Using VASP and PBEsol, we sought the strain along [001] under uniaxial stress at which the isotopically pure lattice thermal conductivity at 300 K of Mg2SiO4 (spinel) comes to 30.85 W/(m K), with a tolerance of 0.30 W/(m K). The possible settings are 0, +0.8, +1.6 and +2.4 %, and no others.

A first calculation at 0 % yields 32.11 W/(m K). With the first run at an extreme setting and its value too high, the search can only continue to one side. +1.6 % gives 29.00 W/(m K). A linear estimate from the last two runs puts the target at about +0.65 %, so we run the closest setting, +0.8 %, and get 30.90 W/(m K). The result is within tolerance, which ends the search after three runs.